Among 11 crystals that contain germanium, we look for a minimum direct gap of 0.246 eV, within 0.030 eV. One candidate at a time, PW91 calculations in VASP 6.6.1 give the minimum direct gap. Previous calculations supply the volume per atom for all candidates. We list them here.

| candidate | volume per atom (Å³) |
|---|---|
| Si6GeSn (R3m) | 22.6 |
| SiGe2 (Pm) | 22.7 |
| ZrGeO4 (P-4m2) | 11.0 |
| SiGe3O8 (P2/m) | 9.4 |
| SiGe (Pmna) | 22.1 |
| Y2TiGeO6 (R32) | 14.6 |
| TiGe (zinc blende) | 25.0 |
| GeSe (R3m) | 23.7 |
| Si7Ge (P-43m) | 20.8 |
| Hf5GeN8 (F-43m) | 12.8 |
| Si3Ge4Sn (P-4m2) | 23.9 |

Among crystals that contain germanium, a larger volume per atom mostly goes with a smaller minimum direct gap, according to earlier results. This guides which candidate we try. We begin with SiGe3O8 and obtain a minimum direct gap of 1.712 eV. We need a lower result, so we take TiGe, with a larger volume per atom of 25.0 Å³. The calculation gives 0.238 eV. That makes this crystal the one we want, and we stop here.